The band gap across crystals of space group Pm that contain nitrogen and the search for a desired value

Which of 16 crystals of space group Pm that contain nitrogen attains a band gap of 1.47 eV, within a tolerance of 0.10 eV? Candidates are calculated in turn, at the PBE level in GPAW. The crystal structures had previously been relaxed with PBEsol. The following table lists the known mean atomic mass of all candidates.

| candidate | mean atomic mass (u) |
|---|---|
| CrW3CN3 | 82.19 |
| Si5GeN8 | 23.22 |
| GaInSbN | 80.08 |
| Si3Ge2SnN8 | 32.88 |
| Hf3Ge3N8 | 61.82 |
| ZnAl2SnN4 | 36.76 |
| ZnAl2SiN4 | 25.43 |
| HfSiGeN4 | 47.89 |
| ZnAl2GeN4 | 31.00 |
| AlGaPN | 35.42 |
| ZrSiGeN4 | 35.42 |
| Al2Ga2AsN3 | 38.79 |
| In4AsPN2 | 74.15 |
| V3Al3N8 | 24.70 |
| Zr4Nb2C3N3 | 52.40 |
| Zr3TiN2 | 58.26 |

The choice is guided by earlier results for crystals of space group Pm that contain nitrogen, in which the band gap is mostly smaller where the mean atomic mass is higher.

We begin with In4AsPN2, which gives 0.00 eV.

To raise the result, a candidate with a lower mean atomic mass is needed, and Zr4Nb2C3N3 (52.40 u) is calculated next, giving 0.00 eV.

This is too low, so a crystal with a lower mean atomic mass is taken next: ZnAl2GeN4, whose mean atomic mass is 31.00 u. It gives 1.57 eV.

The result agrees with the target of 1.47 eV to within the tolerance, so this crystal is the one required.